Finding the biaxial strain in the (0001) plane that gives W2TeSe2S (P3m1) a chosen mean nearest-neighbour distance

For W2TeSe2S (P3m1), the aim is a mean nearest-neighbour distance of 2.5218 Å, within 0.0008 Å. The biaxial strain in the (0001) plane is varied, and each setting is calculated with r2SCAN+D3(BJ) in VASP. The accessible settings are limited to -0.8, 0, +0.8 and +1.6 %.

The search begins at 0 %, which yields 2.5264 Å. The value so far is too high. It is known that stretching a crystal usually moves its atoms apart. The next run therefore uses -0.8 %, which gives 2.5212 Å. This lies within the tolerance of the target, and the search ends.